This search addresses the thickness of a film with (10-10) faces at which CdSe (wurtzite) attains a mean nearest-neighbour distance of 2.600 Å (tolerance 0.002 Å), using UPET 0.3.1 at the PET-MAD-S 1.6 level. No settings other than 3.8, 7.6, 11.4 and 15.2 Å were available for the calculations.

At 7.6 Å, a value of 2.579 Å is obtained.

Since the value is too low and its dependence on the setting is not yet known, a run at 3.8 Å is added, giving 2.573 Å.

The last step went in the wrong direction, so 11.4 Å, on the other side, is tried next, giving 2.601 Å.

The result falls within the tolerance, and the search was terminated at this point.

The calculations described above are collected below, ordered as they were performed.

| thickness (Å) | mean nearest-neighbour distance (Å) |
|---|---|
| 7.6 | 2.579 |
| 3.8 | 2.573 |
| 11.4 | 2.601 |